The aim here is a mean nearest-neighbour distance of 2.6730 Å for HfTeS (single layer), to within 0.0010 Å, by adjusting the biaxial strain in its plane. Each trial is a calculation with PBEsol in CP2K. The calculations can only be carried out at a fixed set of settings, namely 0, +0.75, +1.5 and +2.25 %.

Starting at 0 %, the calculation returns 2.6593 Å. The value so far is too low. Since stretching a crystal usually moves its atoms apart, the next setting to try is +1.5 %, on the side this points to. It gives 2.6723 Å. With 2.6723 Å at +1.5 %, the 2.6730 Å target is met after two runs.